## Reaching a target band gap in V3In3N8 (Pm) through the biaxial strain in the (001) plane

The question is at which biaxial strain in the (001) plane the band gap of V3In3N8 (Pm) reaches 1.067 eV, within 0.010 eV. I answered it with PBE calculations in VASP 6.6.1. Only 0, +1.2, +2.4 and +3.6 % are available as settings for the runs.

The first run, at 0 %, gives 1.299 eV. The first result, taken at the outermost setting, exceeded the target. The search can only move one way from there, so +1.2 % followed, giving 1.264 eV. The last step went the right way but not far enough, so the next run is at +2.4 %, further along. It gives 1.164 eV. Linearly, the last two runs point to about +3.6 %. The nearest setting is +3.6 %, and the calculation there gives 1.065 eV. That is within the tolerance, so the search stops here.